Among 11 point defects in crystals that contain mercury, I look for one whose maximum gap near the Fermi level is 0.39 eV within 0.03 eV. Each candidate gets its own PBE calculation in VASP 6.6.1. For each candidate, the distance to the site's neighbours from earlier calculations is:

<table>
<tr><th>candidate</th><th>crystal structure</th><th>defect</th><th>mean distance to neighbours (Å)</th></tr>
<tr><td>MgHgS2</td><td>R3m</td><td>As-doped, cell of 28 atoms</td><td>2.59</td></tr>
<tr><td>HgTe</td><td>P3_221</td><td>In-doped, cell of 24 atoms</td><td>2.88</td></tr>
<tr><td>CdHgTeS</td><td>Pmm2</td><td>Bi-doped, cell of 32 atoms</td><td>2.90</td></tr>
<tr><td>HgSb2O6</td><td>P-31m</td><td>Si-doped, cell of 27 atoms</td><td>1.82</td></tr>
<tr><td>CsHgF3</td><td>cubic perovskite</td><td>La-doped, cell of 35 atoms</td><td>2.31</td></tr>
<tr><td>Al2HgS4</td><td>spinel</td><td>25% Co</td><td>2.33</td></tr>
<tr><td>Na2HgO2</td><td>I4/mmm</td><td>Zn-doped, cell of 25 atoms</td><td>2.17</td></tr>
<tr><td>Cd2HgS3</td><td>P3m1</td><td>Ga-doped, cell of 24 atoms</td><td>2.36</td></tr>
<tr><td>MgHgSe2</td><td>R3m</td><td>7.14% As</td><td>2.58</td></tr>
<tr><td>ZnHgS2</td><td>P3m1</td><td>Sb-doped, cell of 36 atoms</td><td>2.69</td></tr>
<tr><td>BaHgGeSe4</td><td>Ama2</td><td>B-doped, cell of 28 atoms</td><td>2.08</td></tr>
</table>

For point defects in crystals that contain mercury, earlier results link a larger distance to the site's neighbours to a lower value of maximum gap near the Fermi level in most cases. I pick candidates with this in mind.

My first run is for B-doped BaHgGeSe4, and the result is 1.06 eV.

Too high, so I move to a larger distance to the site's neighbours and pick In-doped HgTe (2.88 Å). The result is 0.39 eV.

This meets the target: In-doped HgTe has 0.39 eV, found in two runs.